At which biaxial strain in the (11-20) plane does CaPt5 (P6/mmm) attain an in-plane stress of 7.0 GPa within 0.7 GPa? I address this question with PBEsol in VASP. Calculations were feasible at -2, -1, +1 and +2 % and at no other setting.

A first calculation at -2 % results in -7.2 GPa. At this point my result was too low. It is known that more stretching needs more tensile stress, so the next setting I chose was -1 %, and it yielded -3.6 GPa.

The last two runs, joined by a straight line, put the target at roughly +1.9 %. At +2 %, the nearest available setting, I find 6.9 GPa. The result agrees with 7.0 GPa within the tolerance, which concluded the search. In total I made three runs.